Films that contain potassium screened for a given ionisation energy

Calculations with LDA in GPAW were run one candidate at a time to find which of 11 films that contain potassium had an ionisation energy of 4.26 eV, within 0.10 eV. The band gap of each candidate was already known from earlier calculations and is listed below.

| candidate | crystal structure | film | band gap (eV) |
|---|---|---|---|
| K2BrCl(10-10) | R-3m | 5.1 Å | 3.77 |
| RbKNa2H4(110) | – | 10 Å, Rb at the surface | 2.32 |
| KMo3S3(0001) | P6_3/m | 8.8 Å | 0.17 |
| K2S(111) | antifluorite | 4.2 Å | 2.01 |
| RbKF2(001) | – | 11 Å, K at the surface | 5.38 |
| KNO3(010) | Pnma | 5.3 Å | 3.40 |
| K2ICl(11-20) | R-3m | 4.5 Å | 3.91 |
| K2Se(111) | antifluorite | 4.3 Å | 1.95 |
| KScO2(11-20) | R-3m | 7.9 Å | 2.67 |
| RbKCl2(110) | P4/mmm | 9.4 Å | 4.82 |
| K3P(0001) | P6_3/mmc | 4.9 Å | 0.29 |

Earlier results for films that contain potassium showed that those with a larger band gap mostly had a higher ionisation energy, and this guided the choice of candidates. We started with RbKF2(001), which gave 6.48 eV. The result was above the target, and we moved to a smaller band gap with KScO2(11-20) (2.67 eV), which gave 4.07 eV. Drawing a straight line through the last two results gave a band gap of about 2.88 eV for the target. We chose KNO3(010), whose band gap of 3.40 eV was nearest among those left, and obtained 6.23 eV. The search was closed after three runs without a result. Judging by the computed values and the rule used to choose candidates, the wanted band gap lay between 2.67 eV and 3.40 eV. None of the untried candidates had a band gap in that interval. KScO2(11-20)'s value of 4.07 eV was the closest one reached.